For SrCu2O3 (Cmmm), the strain along [001] under uniaxial stress is varied until the volume per atom comes to 13.080 Å³ within 0.030 Å³. Method: r2SCAN, program: VASP. Only the settings -3, -1.5, 0, +1.5 and +3 % are available for calculation.

At +1.5 %, 13.416 Å³ is obtained. Result so far: too high. It is known that stretching a crystal usually gives it more volume. Accordingly, 0 % was run next and gave 13.254 Å³.

By a straight line through the two latest results, the target lies at about −1.6 %. The run at −1.5 %, nearest to it, gives 13.088 Å³. The value is within the tolerance, and the search was stopped here, after three runs.